### Finding the pressure that gives CoNi (P4/mmm) a chosen lattice parameter c

For CoNi (P4/mmm), the lattice parameter c should reach 3.52 Å, within 0.01 Å. The pressure needed is found with SevenNet-0 in SevenNet. Calculations are available only at 0, 5, 10 and 15 GPa.

At 0 GPa, the first run gives 3.56 Å.

The value so far is too high. Since pressure usually shortens the lattice parameters, the next setting is 5 GPa, which gives 3.52 Å. This meets the target of 3.52 Å within the tolerance after two runs.